## Locating a chosen minimum direct gap among crystals that contain selenium

Which of 9 crystals that contain selenium has a minimum direct gap of 1.045 eV, within 0.040 eV? To find out, the minimum direct gap is calculated with HSE06 in VASP for one candidate at a time. Relaxation of the crystal structures had been carried out with PBE+D3(BJ) before the present calculations.

As a guide, the known mean atomic mass of each candidate is collected in the table that follows.

\begin{tabular}{lrr}
\hline
candidate & structure & mean atomic mass (u) \\
\hline
W2SeS3 & Pmn2\_1 & 90 \\
ZrHfSe3S & P3m1 & 90 \\
GaInSe2 & P-6m2 & 86 \\
Zr2HfSeS5 & P3m1 & 67 \\
Bi2Sb2Te5Se & Pm & 138 \\
MoTeSe & P-6m2 & 101 \\
SiSn3Se8 & P-3m1 & 85 \\
CdSe & P3\_221 & 96 \\
ScSbTe2Se & Cm & 100 \\
\hline
\end{tabular}

For crystals that contain selenium, earlier results link a higher mean atomic mass to a smaller minimum direct gap in most cases. The choice of the next candidate follows this rule.

The search starts with Zr2HfSeS5. Its minimum direct gap is 1.816 eV. This is too high, so a crystal with a higher mean atomic mass comes next: CdSe, with 96 u. It gives 1.418 eV. Since the value exceeds the target, the search moves to MoTeSe, whose mean atomic mass of 101 u is higher. Its result is 1.066 eV. Since this falls within the tolerance, the search is complete and this crystal is the answer.